# Setting the biaxial strain in the (0001) plane to reach a chosen in-plane stress in SnS2 (P6_3mc)

This section looks at the in-plane stress of SnS2 (P6_3mc). We look for the biaxial strain in the (0001) plane where it equals -2.54 GPa, within 0.20 GPa. All runs use PBE+D3 in CP2K 2026.2. Only the following settings are possible for the runs: -1.6, -0.8, +0.8 and +1.6 %.

The first result, at -0.8 %, is -1.17 GPa.

The value so far is too high. We know that more stretching needs more tensile stress. So the next run used -1.6 %. It gave -2.43 GPa.

That is close enough to the target of -2.54 GPa. The search stops here.